This search covers 10 tin-doped crystals that contain selenium. The target is a change in volume per atom of 0.8 %, with a tolerance of 0.1 %, and I calculate the candidates singly with r2SCAN+D3(BJ) in the unnamed plane-wave code.

Earlier calculations already provide the distance to the site's neighbours of each candidate. I list these values here.

```
candidate	crystal structure	defect	mean distance to neighbours (Å)
Al3CuP2Se2	P-4m2	Sn-doped, cell of 32 atoms	2.562
InSe	R3m	Sn-doped, cell of 28 atoms	2.779
Al8Se5S3	P3m1	Sn-doped, cell of 48 atoms	2.632
Bi3SbTe3Se3	Cm	Sn-doped, cell of 30 atoms	3.015
Ga2AgAsSe2	I-4m2	Sn-doped, cell of 30 atoms	2.697
Bi3Se4	R-3m	Sn-doped, cell of 28 atoms	3.036
MoSe2	P6_3/mmc	Sn-doped, cell of 24 atoms	2.664
AlCuSe2	I-42d	Sn-doped, cell of 32 atoms	2.579
GaIn2Se3	P1	Sn-doped, cell of 36 atoms	2.730
Cu3PSe4	I-42m	Sn-doped, cell of 40 atoms	2.545
```

Earlier results for tin-doped crystals that contain selenium show that those with a larger distance to the site's neighbours mostly have a smaller change in volume per atom, and I used this to guide my choice.

The first candidate is Sn-doped GaIn2Se3, with a change in volume per atom of 1.3 %.

The value is above the target. I therefore chose Sn-doped InSe, with its larger distance to the site's neighbours of 2.779 Å, and got 0.8 %.

I therefore ended the search here, since this is the crystal I set out to find.